Crystals that contain oxygen screened by density

This search looked for a crystal among 11 crystals that contain oxygen whose density came to 7.26 g/cm³ within 0.20 g/cm³, calculating each candidate in turn with PBEsol in VASP. Each candidate was listed with its mean atomic mass, which was known beforehand.

```
candidate,mean atomic mass (u)
TiTaO4 (R-3m),49
Zr2HfGeO8 (Pmm2),47
LaTiAlPbO6 (P4/nmm),52
TaInO4 (P-4m2),60
PNO (I2_12_12_1),20
Li4TaIr3O8 (R-3m),57
Yb2Ti2O7 (Fd-3m),50
TiSiO4 (P6_3),23
LuInO3 (R-3c),68
BaNdV2O5 (P4/mmm),51
KHgAs3O6 (R3),51
```

Earlier results for crystals that contain oxygen had shown that those with a higher mean atomic mass mostly had a higher density. This guided the choice of candidates.

First, PNO was calculated, giving 2.68 g/cm³. This was too low, so a crystal with a higher mean atomic mass came next: TiTaO4, with 49 u. It gave 8.27 g/cm³. From the last two results, a straight line gave a mean atomic mass of roughly 44 u for the target. Zr2HfGeO8, with 47 u, was nearest among those left and gave 7.20 g/cm³. This was the crystal that had been looked for, and the search ended.